Our question is this: which biaxial strain in the (0001) plane brings the density of Sc2AlIn2N5 (R3m) to 6.08 g/cm³, to within 0.02 g/cm³? To find out, we run calculations with PBEsol in Quantum ESPRESSO. Only the settings -1.2, 0, +1.2 and +2.4 % can be used for the runs, so we have to pick from this list.

At 0 %, the first calculation gives 6.20 g/cm³. The current result is too high. We can use what we know, namely that stretching a crystal usually lowers its density, to pick +1.2 % as the next setting. It gives 6.09 g/cm³. We have hit the target of 6.08 g/cm³ closely enough, so no more runs are needed. In total the search took two runs.